This example shows how to search for the biaxial strain in the (001) plane that brings the mean nearest-neighbour distance of SiGeSn (Cm) to 2.4761 Å, within 0.0010 Å. Each run is a MACE-MPA-0 calculation in MACE 0.3.16. Each calculation has to use one of the settings listed here: -1.6, -0.8, 0, +0.8 and +1.6 %.

Starting at 0 %, we obtain 2.4662 Å.

At the moment the value is too low. It helps to recall that stretching a crystal usually moves its atoms apart. Following this, we choose +0.8 %, and the result is 2.4732 Å.

We moved in the right direction, but not by enough. The next run is further on, at +1.6 %, and gives 2.4804 Å.

The search stops here without a setting that works. For +0.8 % and +1.6 %, which sit side by side among the available settings, the results lie either side of 2.4761 Å but both fall outside the tolerance. The better of the two is +0.8 %, at 2.4732 Å. A straight line between them crosses the target at about +1.12 %.